For BP (zinc blende), we look for the pressure giving an elastic constant C11 of 388.1 GPa, accepting results within 4.0 GPa. The calculations use PBEsol in Quantum ESPRESSO. The workflow supports runs at the following settings only: 0, 5, 10 and 20 GPa.

A first calculation at 0 GPa returns 346.3 GPa. With the first run at the limit of the range giving too low a value, the remaining settings all lie on one side of it. Of these, 5 GPa is taken next. The result is 368.7 GPa. A linear estimate from the last two results puts the target at roughly 9.3 GPa, so the next run is at 10 GPa. It gives 390.0 GPa. With this value inside the tolerance, the workflow finishes.